**Picking a crystal by its substitution energy among nitrogen-doped crystals that contain oxygen**

So we have 12 nitrogen-doped crystals that contain oxygen to pick from. Target substitution energy: 1.97 eV, tolerance 0.10 eV. Calculations are MACE-MPA-0 in MACE, one crystal at a time. First, the change in volume per atom of each candidate. These come from earlier calculations.

| candidate | crystal structure | defect | change in volume (%) |
|---|---|---|---|
| AlGaO3 | Cm | N-doped, cell of 30 atoms | 0.7 |
| Sr2ZrTiO6 | I4/m | N-doped, cell of 40 atoms | 0.4 |
| HfIrRu2O8 | Immm | N-doped, cell of 24 atoms | 0.4 |
| HfGeO4 | I4_1/a | N-doped, cell of 24 atoms | 0.7 |
| Sr2HfTiO6 | I4/m | N-doped, cell of 40 atoms | 0.5 |
| TiSiO4 | Cmmm | N-doped, cell of 24 atoms | 1.0 |
| LaGd3O6 | Pm | N-doped, cell of 30 atoms | 0.3 |
| HfO2 | Pca2_1 | N-doped, cell of 24 atoms | 0.6 |
| SiGe3O8 | Cmmm | N-doped, cell of 24 atoms | 0.9 |
| ZrO2 | P4_2/nmc | N-doped, cell of 24 atoms | 1.0 |
| BaRuO3 | R-3m | N-doped, cell of 30 atoms | 0.1 |
| Sc3InO | Pm-3m | N-doped, cell of 35 atoms | 0.1 |

In nitrogen-doped crystals that contain oxygen, earlier results link the two. A larger change in volume per atom mostly means a higher substitution energy. We let that steer the choice. For N-doped Sr2HfTiO6, the substitution energy is 4.68 eV. That's our starting point. Above target. Next is N-doped Sc3InO, whose change in volume per atom is smaller, at 0.1 %. We get 1.93 eV. That matches 1.97 eV. This is the one. It took two runs.